A target ionisation energy among films that contain oxygen

Here are 10 films that contain oxygen. We want one whose ionisation energy comes to 6.415 eV, within 0.100 eV. Candidates are calculated one after another with PBE in Quantum ESPRESSO. The following table shows the mean nearest-neighbour distance of each candidate. These values come from earlier calculations.

\begin{tabular}{lrrr}
\hline
candidate & crystal structure & film & mean nearest-neighbour distance (Å) \\
\hline
YAlO3(11-20) & – & 11 Å, O at the surface & 1.9513 \\
GaInO3(100) & C2/m & 6.5 Å & 1.9349 \\
In2Si2O7(110) & C2/m & 15.7 Å & 1.7332 \\
CaV2O6(110) & C2/m & 10.4 Å & 1.7674 \\
MgO(110) & rock salt & 9.0 Å & 2.0477 \\
La2TeO2(101) & I4/mmm & 7.9 Å & 2.5008 \\
LuScO3(001) & C2/m & 5.9 Å & 2.0862 \\
SiGeO4(100) & Cmmm & 15.3 Å & 1.7957 \\
ZrO2(010) & – & 8 Å, Zr at the surface & 2.0300 \\
TiO2(101) & rutile & 5.0 Å & 1.8029 \\
\hline
\end{tabular}

Past calculations on films that contain oxygen point to a trend. A larger mean nearest-neighbour distance mostly comes with a lower ionisation energy. This guides the choice of candidates.

Starting with GaInO3(100), we get 6.742 eV. The result is too high. The next pick is YAlO3(11-20), with a larger mean nearest-neighbour distance of 1.9513 Å. It returns 6.458 eV. That makes this crystal the answer. It took two runs to find it.